### Adjusting the lattice parameter a of AlGaIn2P4 (R3m) by pressure

The question for AlGaIn2P4 (R3m) is at which pressure its lattice parameter a reaches 3.9713 Å, within 0.0030 Å. We answer it with PBEsol calculations in Quantum ESPRESSO 7.5. The calculations can only be run at the following settings: 0, 1, 2 and 3 GPa.

A first calculation at 0 GPa yields 4.0064 Å. Our current result is too high. We know from physics that pressure usually shortens the lattice parameters. This points to 1 GPa as the next setting, and the calculation gives 3.9886 Å. Drawing a straight line through the last two results, we expect the target near 2.0 GPa. We run the closest available setting, 2 GPa, and obtain 3.9718 Å. The result therefore meets the target of 3.9713 Å within the tolerance, and we end the search.